With SevenNet-l3i5 in SevenNet 0.13.0, 10 crystals of four elements are calculated one at a time until a density within 0.2 g/cm³ of 3.8 g/cm³ is found.

The mean atomic mass of each candidate is already known and is listed below.

```
candidate            mean atomic mass (u)
NaInSnO4 (Pmc2_1)                      46
Tl2Cd2CuO6 (I4/mmm)                    72
MnAl4Co2Ni (Cmmm)                      42
LuScGa2O6 (P-3m1)                      46
Sc2AlIn3N6 (Fmmm)                      45
Be2Si2As3P (Pm)                        41
Sr2TiNbSe6 (P4/mmm)                    79
SiSnCO6 (P2)                           28
Ca2Ir2SO5 (Cm)                         58
TaMnAlIr (F-43m)                      114
```

Earlier work on crystals of four elements shows that a higher mean atomic mass is mostly found together with a higher density, and this is used to direct the search.

The first candidate is Tl2Cd2CuO6, and its density comes out at 8.5 g/cm³.

Too high. Moving to a lower mean atomic mass, the search takes Be2Si2As3P, whose mean atomic mass is 41 u, and obtains 3.7 g/cm³.

This crystal meets the target of 3.8 g/cm³, which concludes the search after two runs.